Using CP2K 2026.2 and LDA, the electron affinity of 16 films with (110) faces is calculated one candidate at a time until a value of 4.24 eV within 0.10 eV is found. Structural relaxation had been carried out separately, with PBE, prior to these calculations.

Listed below is the band gap of every candidate, as known from earlier calculations.

| candidate | crystal structure | film | band gap (eV) |
|---|---|---|---|
| ScN(110) | rock salt | 9.6 Å | 0.37 |
| In2SbP(110) | – | 8 Å, Sb at the surface | 0.53 |
| Y2Sc2InN5(110) | I4/mmm | 4.8 Å | 0.96 |
| Y2Si2O7(110) | C2/m | 5.4 Å | 3.47 |
| SiGeO4(110) | C222_1 | 5.1 Å | 4.13 |
| ZnO(110) | zinc blende | 9.8 Å | 1.11 |
| ZrGeTe4(110) | Cmc2_1 | 3.8 Å | 1.08 |
| CsRbGeF6(110) | F-43m | 6.4 Å | 5.87 |
| K2NaCl3(110) | I4/mmm | 6.2 Å | 4.63 |
| InP(110) | – | 8 Å, P at the surface | 1.10 |
| LaB5C(110) | P4mm | 5.9 Å | 0.24 |
| In2PN(110) | – | 8 Å, N at the surface | 0.18 |
| TiSnS4(110) | Imma | 7.6 Å | 0.51 |
| SiC(110) | zinc blende | 6.2 Å, H-capped | 2.50 |
| Cs2CaZnBr6(110) | Fm-3m | 15.7 Å | 2.49 |
| SiGe(110) | zinc blende | 21.8 Å, H-capped | 0.78 |

For films with (110) faces, earlier results indicate that the electron affinity is mostly smaller where the band gap is larger. Candidates are chosen accordingly. A value of 5.31 eV is calculated for the first candidate, ZnO(110). A larger band gap is sought because the last value is too high. The candidate SiC(110) (2.50 eV) is taken and gives 2.64 eV. A smaller band gap is sought because the last value is too low. The candidate Cs2CaZnBr6(110) (2.49 eV) is taken and gives 4.18 eV. This is the crystal that was looked for. The search is concluded after three runs.